Tuning the electron affinity of Zn2Cd2TeSe3 (Cm) by thickness of a film with (010) faces

This search aimed to find the thickness of a film with (010) faces that brings the electron affinity of Zn2Cd2TeSe3 (Cm) to 3.96 eV, within 0.03 eV. All runs used PBE+D3 in CP2K. The structures used here had been relaxed beforehand with PBEsol. The possible settings were 4.2, 6.3, 8.4 and 10.5 Å, and runs were restricted to these.

The search began at 8.4 Å. The result was 3.87 eV. Because the value was too low and one run gave no direction, we made a second run at 6.3 Å. It came out at 3.73 eV. The last step went the wrong way, so the next run was at 10.5 Å, on the other side. It gave 3.97 eV. With that, the target was met and the search was closed.

The runs described above are collected in the following table, in the order they were made.

```
thickness (Å)  electron affinity (eV)
8.4                              3.87
6.3                              3.73
10.5                             3.97
```